### A screen of crystals that contain tellurium for a chosen volume per atom

The task is to find, among 12 crystals that contain tellurium, a crystal with a volume per atom of 32.503 Å³, within 0.500 Å³. Each candidate is calculated in turn with SCAN+rVV10 in VASP 6.6.1.

Below, each candidate is listed with its mean atomic mass, which we already know.

```
candidate       structure  mean atomic mass (u)
Bi2Te3               R-3m                   160
Bi4Te4SO             P2/m                   139
Te2C                 Pbcn                    89
In2Bi2Te3S3            Pm                   113
ScRhTe       half-Heusler                    92
In2Bi2Te5S             Pm                   132
HgPbTe2            P4/mmm                   166
GaCuTeS                Cc                    73
ZnTe          zinc blende                    96
SrMnTeO6             P312                    41
CdTe               P3_121                   120
PbTe            rock salt                   167
```

In earlier results for crystals that contain tellurium, mean atomic mass and volume per atom mostly rise together: a higher mean atomic mass tends to mean a larger volume per atom. Our first calculation is for In2Bi2Te3S3, and it gives a volume per atom of 28.726 Å³. The value falls short, so we look for a higher mean atomic mass. Bi4Te4SO has 139 u and gives 29.455 Å³. Too low. We move to HgPbTe2, whose mean atomic mass is higher at 166 u, and get 30.516 Å³. Since the result is below the target, we pick a crystal with a higher mean atomic mass, namely PbTe (167 u). It gives 33.832 Å³. This search ends without a hit. The guiding rule, together with the four runs made, suggests a mean atomic mass somewhere from 166 u to 167 u, yet every candidate left to try sits outside that range. The nearest value came from PbTe, at 33.832 Å³.